Calculations with PBE in VASP are used to locate the biaxial strain in the (100) plane at which the mean nearest-neighbour distance of Li2CoRhO4 (C2/m) reaches 1.9965 Å to within 0.0005 Å. Runs are limited to -1.5, -1, -0.5 and 0 %, and no intermediate settings are available.

At 0 %, the starting point, the result is 1.9995 Å.

So far the value is too high. It is known that stretching a crystal usually moves its atoms apart. The search therefore moves to -0.5 %, which gives 1.9963 Å.

With this, the target of 1.9965 Å is met within the tolerance, and the search stops here.